Which share of O replaced by S gives TiO2 (rutile) a density of 3.88 g/cm³, allowing 0.05 g/cm³? The answer comes from calculations with SevenNet-l3i5, run in SevenNet 0.13.0. Runs can only be done at 0, 25, 50 and 100 %. Nothing in between is available.

A first run at 0 % gives a value of 4.13 g/cm³.

With the first run at an extreme setting giving too high a value, there was only one way to go, and 25 % was run next, giving 3.89 g/cm³.

The target of 3.88 g/cm³ is met within the tolerance, and the search finishes after two runs.